For Al2O3 (R-3c), we look for the biaxial strain in the (0001) plane that gives a minimum direct gap of 6.54 eV within 0.03 eV. The minimum direct gap is calculated with PBEsol, using VASP 6.6.1. Runs can be done at -3, -2, -1 and 0 %, and at no other setting.

Starting at 0 %, the calculation gives 6.03 eV. The result of the first run, made at the edge of the range of settings, was below the target. This leaves settings on one side only. Of these, -2 % is run next, with the result 6.40 eV. A linear estimate from the last two runs puts the target near -2.8 %. We use the closest available setting, -3 %. It gives 6.55 eV. No further runs are needed, because this value is within the tolerance. In total, the search took three runs.

For reference, the runs described so far are given below in the order of calculation.

| strain (%) | minimum direct gap (eV) |
|---|---|
| 0 | 6.03 |
| -2 | 6.40 |
| -3 | 6.55 |